Which of these 12 crystals that contain germanium reaches a volume per atom of 11.031 Å³, to within 0.600 Å³? To find out, we run PBEsol calculations in VASP 6.6.1, one crystal after another.

We already have the mean atomic mass of all candidates. Here it is:

| candidate | mean atomic mass (u) |
|---|---|
| Si2GeO6 (C2/c) | 25.0 |
| Si8GeC3 (Pm) | 27.8 |
| PdGe2 (fluorite) | 83.9 |
| TiSiGe (C2/m) | 49.5 |
| Hf3Fe3Ge2Pb (P-62m) | 117.3 |
| BaIn2SiGe (I4mm) | 93.5 |
| Al2Co4Si3Ge (Cm) | 44.7 |
| MgGeO2 (P3m1) | 32.2 |
| Si5Ge3 (P3m1) | 44.8 |
| BaGe2P2 (I4/mmm) | 68.9 |
| MgHgGeSnO6 (R3) | 51.2 |
| Hg2GeSnBi3P (P1) | 156.3 |

Earlier results for crystals that contain germanium show that those with a higher mean atomic mass mostly have a larger volume per atom. This guides which candidate to try next. To begin, we calculate BaGe2P2 and obtain 23.076 Å³. The result is above the target. Next is Si2GeO6, whose mean atomic mass is lower at 25.0 u, and it comes out at 10.964 Å³. This is the crystal we were looking for, and the search ends here.